The question here is at which strain along [001] under uniaxial stress the volume per atom of Sc2AlN3 (I4/mmm) reaches 10.54 Å³, within 0.01 Å³. We answer it with PBEsol calculations in VASP 6.6.1. The calculations are restricted to the following settings: 0, +1.5, +3 and +4.5 %.

The first run, at 0 %, gives 10.38 Å³. Because stretching a crystal usually gives it more volume, a result that is too low tells us which side of the range to try next. We therefore choose +1.5 % and obtain 10.46 Å³.

From a straight line through the latest two values, the target falls at roughly +3.0 %. Running the nearest setting, +3 %, gives 10.54 Å³. This is within the tolerance, and the search ends with three runs in total.